### Choice of biaxial strain in the (0001) plane for a required mean nearest-neighbour distance in Zn2SeS (P3m1)

This memo tracks a search on Zn2SeS (P3m1). The biaxial strain in the (0001) plane is varied until the mean nearest-neighbour distance is 2.345 Å within 0.002 Å. All runs use LDA in CP2K 2026.2. We can run at -2.4, -1.2, 0, +1.2 and +2.4 % and at no other setting.

We begin at 0 % and get 2.335 Å. The last result was too low. The next step follows because stretching a crystal usually moves its atoms apart. It is +2.4 %, which gives 2.354 Å. A straight line through the last two runs reaches the target at about +1.3 %. The nearest available setting is +1.2 %. It gives 2.345 Å. 2.345 Å at +1.2 % is close enough to 2.345 Å. The search ends after three runs.